The question here: at what share of Ga replaced by Ge does the distance to the site's neighbours of GaAs (zinc blende) reach 2.511 Å, within 0.001 Å? We answer it with r2SCAN calculations in VASP. Calculations can be done at 0, 3.7, 6.25 and 12.5 % and at no other settings.

We start at 3.7 % and get 2.492 Å. The value is too low, and one run alone does not show the direction, so we add a run at 6.25 %. Result: 2.509 Å. Still short of the target, so we push on to 12.5 %, which gives 2.511 Å. That is within the tolerance, so the search ends here after three runs.